Screening of crystals of space group C222 by band gap

A search was made among 14 crystals of space group C222 for a band gap of 4.24 eV, within 0.20 eV, with each candidate calculated in turn using r2SCAN in GPAW. The calculations used structures that had previously been relaxed with PBE. The candidates are listed below together with their mean atomic mass, which was known in advance.

| candidate | mean atomic mass (u) |
|---|---|
| Zr2GeO6 | 39.0 |
| Hf2CoNi3Si4 | 70.4 |
| Hf2GeO6 | 58.4 |
| Al3In3As4P2 | 65.6 |
| Ta2NbSi6 | 69.3 |
| ZrHf2TaSi8 | 71.2 |
| Al4Ga2SbAs4P | 58.3 |
| Ti2GeO6 | 29.4 |
| HfTiNb2Ge8 | 82.8 |
| HfGe2SnO8 | 47.5 |
| Ta2WGe6 | 109.1 |
| GeC2O6 | 21.4 |
| Cr2MoGe6 | 70.6 |
| AlGa2In3As4P2 | 72.7 |

In earlier results for crystals of space group C222, crystals whose mean atomic mass was higher mostly had a smaller band gap. Candidates were chosen with this in mind.

The search began with Ta2WGe6, which gave a band gap of 0.00 eV. To raise the result, a candidate with a lower mean atomic mass was selected, namely Al3In3As4P2 (65.6 u). It gave 1.29 eV. The value lay below the target, so the search moved to a lower mean atomic mass. For Ti2GeO6, with 29.4 u, the calculation gave 4.14 eV. This crystal matched the target of 4.24 eV, and the search ended after three runs.